# TaCo3 (Cu3Au type): finding the biaxial strain in the (110) plane that gives a chosen density

This section determines the biaxial strain in the (110) plane at which TaCo3 (Cu3Au type) attains a density of 12.717 g/cm³, with a tolerance of 0.030 g/cm³. All runs use PBEsol in VASP. Calculations can be run only at the settings -1.5, -0.75, 0, +0.75 and +1.5 %.

The first run, at 0 %, gives 12.868 g/cm³. The current value is too high. Since stretching a crystal usually lowers its density, the setting should move accordingly. The next run uses +0.75 %. Its value is 12.736 g/cm³. This value is close enough to the target of 12.717 g/cm³. No further run is needed.